# Selecting from crystals that contain thallium by volume per atom

Among 11 crystals that contain thallium, one with a volume per atom of 31.97 Å³, within 0.90 Å³, is sought. Candidates are calculated one at a time with r2SCAN in VASP 6.6.1. Already available for each candidate is its mean atomic mass, as follows.

| candidate | mean atomic mass (u) |
|---|---|
| TlPbCl3 (Pnma) | 104 |
| TlAgTe (Pnma) | 147 |
| TlCuTe2 (I-42d) | 131 |
| Tl6SiGeF14 (Cmmm) | 72 |
| CsTlCl3 (cubic perovskite) | 89 |
| TlClO4 (F-43m) | 51 |
| Cs2TlAuI6 (P4/mmm) | 143 |
| AlGa3TlSb5 (R3m) | 105 |
| TlMo6S8 (R-3) | 69 |
| CsTlBr3 (Fm-3m) | 115 |
| TlCdI3 (Cmcm) | 139 |

Within crystals that contain thallium, mean atomic mass and volume per atom mostly rise together in earlier results, with a higher mean atomic mass giving a larger volume per atom. This guides which candidate comes next.

The first candidate is Tl6SiGeF14, and its volume per atom comes out as 16.74 Å³. Since the value is too low, TlCuTe2 follows, with its higher mean atomic mass of 131 u. The result is 31.44 Å³. This crystal is the one that was looked for, so the search ends here.